Locating a target volume per atom for HfTiGe2O8 (C2/m) by varying the biaxial strain in the (010) plane

The question is at which biaxial strain in the (010) plane the volume per atom of HfTiGe2O8 (C2/m) reaches 10.215 Å³, to within 0.030 Å³. Calculations with GPAW at the PBEsol level are used to answer it. Calculations are, however, available only at -2, -1, 0, +1 and +2 %, so the answer must be drawn from these settings alone.

The calculation at 0 % returns 10.496 Å³.

Because stretching a crystal usually gives it more volume, a value that is too high indicates which side of the range to explore. The next run, at -2 %, yields 10.221 Å³.

This agrees with the target of 10.215 Å³ to within the tolerance, and the search ends after two runs.